We look for a minimum direct gap of 0.44 eV, within 0.06 eV, among 9 crystals of two elements. One crystal is calculated at a time. The method is TPSS, and the program is VASP 6.6.1. Geometries were taken from a PBE+D3(BJ) relaxation done beforehand. Below is the mean atomic mass of each candidate, known before the search.

| candidate | structure | mean atomic mass (u) |
|---|---|---|
| Bi2Te3 | R-3m | 160.15 |
| SnS2 | CdI2 type | 60.94 |
| HfS2 | CdI2 type | 80.87 |
| Sb2Te3 | Pnma | 125.26 |
| HfSe2 | CdI2 type | 112.14 |
| ZrS2 | CdI2 type | 51.78 |
| SnS2 | P6_3mc | 60.94 |
| MoSe2 | R3m | 84.63 |
| InTe | P6_3/mmc | 121.21 |

The choice of candidate relies on earlier results for crystals of two elements. In those results, the minimum direct gap is mostly smaller where the mean atomic mass is higher.

For SnS2 (P6_3mc), the first candidate, the minimum direct gap is 1.53 eV.

This is too high. So a crystal with a higher mean atomic mass is next: InTe, with 121.21 u. It gives 0.39 eV.

This crystal is the one that was searched for.